At what share of Ga replaced by Al does Ga2O3 (C2/m) attain a band gap of 4.631 eV, to within 0.200 eV? Calculations with GLLB-SC in GPAW are used to answer this. The crystal structures used in these calculations had previously been relaxed with PBEsol. Calculations are available only at the following settings: 0, 25, 50, 75 and 100 %.

At 50 %, the initial calculation yields 6.098 eV.

This is above the target, and a single run does not show in which direction to move. A second run is therefore made at 0 %, giving 4.555 eV. With this result inside the tolerance, the search is complete after two runs.